Search over biaxial strain in the (001) plane for a target density in Co2Ir (C2/c)

Our aim was to locate the biaxial strain in the (001) plane at which Co2Ir (C2/c) has a density of 14.56 g/cm³, allowing a deviation of 0.02 g/cm³, and we did this through a series of PBE calculations in VASP 6.6.1. The calculations could only be carried out at -2.25, -1.5, -0.75 and 0 %, so the answer has to be read from these settings.

Our starting point was 0 %, where the calculation gave 14.08 g/cm³. Since stretching a crystal usually lowers its density, and the value found so far was too low, the search shifted to -1.5 %, where the result was 14.39 g/cm³.

A straight line through the last two runs reaches the target at about -2.32 %. The nearest available setting is -2.25 %, and the run there gave 14.55 g/cm³. Since this is within the tolerance, the search was complete.